## Finding the pressure at which ZrPt3Se8 (P2/m) reaches a target lattice parameter b

At which pressure does the lattice parameter b of ZrPt3Se8 (P2/m) reach 3.695 Å, within 0.003 Å? Calculations with PBE+D3(BJ) in VASP should answer this. The available settings are 0, 2, 4 and 6 GPa, and no others.

Run one is at 0 GPa and yields 3.751 Å. We are too high at the moment. Since pressure usually shortens the lattice parameters, 2 GPa is the sensible next step. It comes out at 3.732 Å. Drawing a straight line through the last two results gives roughly 5.9 GPa. The nearest setting we can use is 6 GPa, and it gives 3.695 Å. That is within the tolerance, so the search stops here.